For CdS (zinc blende), which strain along [110] under uniaxial stress gives a mean nearest-neighbour distance of 2.5209 Å? Within 0.0004 Å is close enough. Calculations with PBEsol in Quantum ESPRESSO will tell. The available settings are -2, -1, 0, +1 and +2 %. No others can be run.

A first calculation at +1 % gives 2.5276 Å. The result so far is too high. Physics gives a guide here: stretching a crystal usually moves its atoms apart. Following it, we choose -1 % and obtain 2.5234 Å.

A straight line through the last two runs reaches the target at about -2.2 %. The nearest setting available is -2 %. It gives 2.5208 Å. The result falls within the tolerance. No further runs are needed.

The runs above are summarised in the table that follows, in the order in which they were made.

\begin{tabular}{lr}
\hline
strain (\%) & mean nearest-neighbour distance (Å) \\
\hline
1 & 2.5276 \\
-1 & 2.5234 \\
-2 & 2.5208 \\
\hline
\end{tabular}